At what pressure does SiC (P6_3mc) get a maximum zone-centre phonon frequency without LO shift of 935.42 cm⁻¹, within 3.00 cm⁻¹? Calculations with PBE in VASP answer that. Keep in mind that calculations could only be done for 0, 5, 10 and 15 GPa.

A first run at 0 GPa yields 894.25 cm⁻¹. With the first run at the end of the range already too low, the search could only move one way. Running 10 GPa gave 936.76 cm⁻¹. Close enough: the result is within tolerance, and two runs were needed in total. Between the runs, an interpolation puts exactly 935.42 cm⁻¹ at roughly 9.68 GPa.